At which strain along [001] under uniaxial stress does GeSnO4 (I-4m2) reach a band gap of 2.45 eV, within 0.01 eV? This is answered with G0W0@PBE calculations in VASP 6.6.1. The crystal structures had been relaxed beforehand with a different method, PBE. Only the settings -1.2, 0, +1.2 and +2.4 % are available for calculation.

Run 1 is at 0 % and gives 2.56 eV. The value lies too high. To find which way to go, the next run is at +2.4 %, and it gives 2.37 eV.

The last two runs, joined by a straight line, point to about +1.4 %. The closest available setting, +1.2 %, gives 2.45 eV. This is within the tolerance. The search is complete.